The question is at which biaxial strain in the (001) plane the minimum direct gap of Sr2HfTiO6 (Amm2) comes to 4.376 eV, within 0.010 eV. It is settled by HSEsol calculations run in the unnamed plane-wave code. Before these runs, all structures were relaxed using r2SCAN. We can run at -1.5, 0, +1.5 and +3 %, nothing in between.

First run at 0 % gives 4.605 eV.
That is too high, and one run does not show which way to go, so a second run is made at -1.5 %. It gives 4.658 eV.
That step went the wrong way. The next run, at +1.5 % on the other side, gives 4.510 eV.
Following a straight line through the last two runs, about +4.2 % should hit the target. At +3 %, the nearest setting available, the result is 4.377 eV.
The search ends with this run, as the result lies within the tolerance.